Our target is a density of 8.92 g/cm³ for Zr2NbV2Re (C2/m), with a tolerance of 0.02 g/cm³. The quantity to vary is the biaxial strain in the (010) plane. Calculations are done with PBEsol in GPAW 26.7.0. Only the settings -3, -1.5, 0, +1.5 and +3 % are available for the calculations.

Start with a run at 0 %. This gives 9.11 g/cm³. We have a value that is too high. It is known that stretching a crystal usually lowers its density. That points the search toward +1.5 %. With +1.5 % we obtain 9.01 g/cm³. A linear estimate from the last two runs gives about +2.9 %. The nearest setting we can use is +3 %. There the value is 8.91 g/cm³. The result agrees with the target 8.92 g/cm³ within the tolerance. We stop after three runs.